### Screening of point defects in crystals that contain aluminium for a target substitution energy

From 13 point defects in crystals that contain aluminium, a crystal with a substitution energy of 1.088 eV, within 0.200 eV, was sought. Each candidate was calculated individually with PBEsol in VASP 6.6.1. Earlier calculations had given the distance to the site's neighbours of every candidate. These values are collected in the following table.

| candidate | crystal structure | defect | mean distance to neighbours (Å) |
|---|---|---|---|
| Al2O3 | C2/m | Si-doped, cell of 30 atoms | 1.85 |
| Al2GaSb3 | I-4m2 | Se-doped, cell of 30 atoms | 2.59 |
| ZnAl4Ni | I422 | Cu-doped, cell of 24 atoms | 2.59 |
| Sc3AlN | Pm-3m | Zn-doped, cell of 35 atoms | 3.08 |
| AlGaInSb3 | Pmm2 | Si-doped, cell of 24 atoms | 2.47 |
| TiAlNi2 | Heusler | Fe-doped, cell of 32 atoms | 2.58 |
| Al4CuIr | I422 | Ru-doped, cell of 24 atoms | 2.55 |
| Mg3AlPt2 | Fd-3m | Cu-doped, cell of 24 atoms | 2.79 |
| AlInAs2 | P-4m2 | Mg-doped, cell of 32 atoms | 2.57 |
| Al2SiO5 | Pnma | F-doped, cell of 32 atoms | 1.78 |
| TiNbAl3Co3 | R-3m | Mn-doped, cell of 32 atoms | 2.68 |
| Al10WMo | P312 | Si-doped, cell of 36 atoms | 2.77 |
| Sc2AlN3 | Cmc2_1 | Pb-doped, cell of 36 atoms | 2.27 |

Candidates were selected using the trend found earlier for point defects in crystals that contain aluminium: a larger distance to the site's neighbours mostly came with a lower substitution energy.

The search began with Si-doped Al10WMo, which gave 0.383 eV. As the last result was too low, the search moved to a smaller distance to the site's neighbours and took Se-doped Al2GaSb3 (2.59 Å), giving -0.113 eV. The rule of thumb failed for Se-doped Al2GaSb3, whose result lay further from the target. The distance to the site's neighbours alone was therefore not decisive, and the search went on. The next candidate, Si-doped AlGaInSb3, was chosen for its smaller distance to the site's neighbours of 2.47 Å, because the previous value was too low. It gave 1.006 eV. This crystal was therefore the one sought, and the search ended.